Target: minimum direct gap of 3.66 eV for Mg2ZnCdS4 (I-42m), within 0.02 eV. Setting to vary: biaxial strain in the (001) plane. Calculations with mBJ in VASP. Crystal structures: relaxed with PBE first. The values here were calculated on those. The available settings are -2.4, -1.2, 0, +1.2 and +2.4 %. Nothing in between can be run.

Run 1, at 0 %, gives 3.75 eV. Too high. Probe at -1.2 % to find the direction. It gives 3.76 eV.

Last step made it worse. Reversed to +1.2 %. Value: 3.70 eV. From a straight line through the last two results: about +2.8 %. Nearest setting, +2.4 %, gives 3.60 eV. None of the settings gives a result within the tolerance. The target, 3.66 eV, lies between the results of the neighbours +1.2 % and +2.4 %. +1.2 % is nearest, with 3.70 eV. A straight line between them gives about +1.7 % at the target.